The following question is considered: which of 15 crystals of space group P4/mmm that contain oxygen has a mean nearest-neighbour distance of 2.204 Å, within 0.006 Å? The mean nearest-neighbour distance is obtained with PET-OMat-S in UPET, one candidate after another.

The following table gives the mean atomic mass of the candidates, which is available before any calculation is made.

<table>
<tr><th>candidate</th><th>mean atomic mass (u)</th></tr>
<tr><td>KSn2BiO6</td><td>58.1</td></tr>
<tr><td>Pr2MgSnO6</td><td>52.1</td></tr>
<tr><td>ScTaSn2O6</td><td>55.9</td></tr>
<tr><td>La2NiSnO6</td><td>55.1</td></tr>
<tr><td>La3TiAl2O9</td><td>44.2</td></tr>
<tr><td>YTaPb2O6</td><td>78.0</td></tr>
<tr><td>Ba2MnNiO6</td><td>48.4</td></tr>
<tr><td>SrCaCo2O4</td><td>38.7</td></tr>
<tr><td>Mg14MnCuO16</td><td>22.3</td></tr>
<tr><td>La2MnAlO6</td><td>45.6</td></tr>
<tr><td>HfPbSO2</td><td>89.9</td></tr>
<tr><td>Ba2TaMnO6</td><td>60.7</td></tr>
<tr><td>ZrNbO4</td><td>41.4</td></tr>
<tr><td>Ca4Mn2Ga2O11</td><td>30.8</td></tr>
<tr><td>TiRuPb2O6</td><td>65.9</td></tr>
</table>

Among crystals of space group P4/mmm that contain oxygen, earlier results indicate that the mean nearest-neighbour distance is mostly larger where the mean atomic mass is higher. The candidates are selected with this in mind.

As the first candidate, ScTaSn2O6 is taken. Its mean nearest-neighbour distance comes out as 2.149 Å.

The value is too low. The next candidate is therefore TiRuPb2O6, whose mean atomic mass is higher, at 65.9 u, and for which 2.137 Å is obtained.

The calculation for TiRuPb2O6 leads away from the target, contrary to the rule of thumb. Other factors besides the mean atomic mass must be involved, and the search is resumed. To raise the result, a crystal with a higher mean atomic mass is required, and YTaPb2O6, with 78.0 u, is selected. It gives 2.205 Å.

Since this value lies within the tolerance, the crystal is identified as the one that was sought, three runs having been made in all.